The task is to find the biaxial strain in the (001) plane at which ZrTiGe2 (Pmma) has an in-plane stress of 1.783 GPa, within 0.400 GPa. For this, calculations are made with PBEsol in VASP. For this question, the settings at which runs can be carried out are -2, -1, +1 and +2 %, and no others.

The first run is made at -2 %, and a value of -5.666 GPa is obtained.

So far the result is too low. It is known that more stretching needs more tensile stress. Accordingly, +1 % is tried next, and 1.909 GPa is obtained.

This is within the tolerance, so the search is complete.

When the results of the runs are interpolated, a setting of about +0.95 % is found for exactly 1.783 GPa.